Cd2SeS (P3m1): strain along [0001] under uniaxial stress required for a given uniaxial stress

The question was at which strain along [0001] under uniaxial stress the uniaxial stress of Cd2SeS (P3m1) would be -0.4 GPa, with a tolerance of 0.1 GPa. It was answered by runs with PBE in SIESTA 5.4.2. At no setting other than -1.5, -0.75, +0.75 and +1.5 % was a run possible.

The first run, at +1.5 %, gave 0.9 GPa. The value so far was too high. Since more stretching needs more tensile stress, the next run used +0.75 %, which gave 0.4 GPa. From the last two runs, a linear estimate placed the target at roughly -0.45 %. The nearest setting available was -0.75 %, which gave -0.4 GPa. With this value inside the tolerance, the search was complete after three runs.